Runs with PBEsol in Quantum ESPRESSO 7.5 were used to locate the share of O replaced by S at which the mean nearest-neighbour distance of BPO4 (I-4) equals 1.525 Å to within 0.020 Å. Runs are restricted to the following settings: 0, 25, 50, 75 and 100 %.

A first calculation at 0 % returns 1.479 Å. The opening run was at the limit of the settings and gave too low a value. All other settings are therefore on the same side, and 50 % came next. It returned 1.647 Å. A linear estimate from the last two points puts the target near 14 %. The closest setting that can be run is 25 %, and it gives 1.560 Å. The search ends without a match. The results for 0 % and 25 %, which are adjacent settings, bracket 1.525 Å, yet both miss the tolerance. Best is 25 % with 1.560 Å, and interpolating linearly gives about 14 %.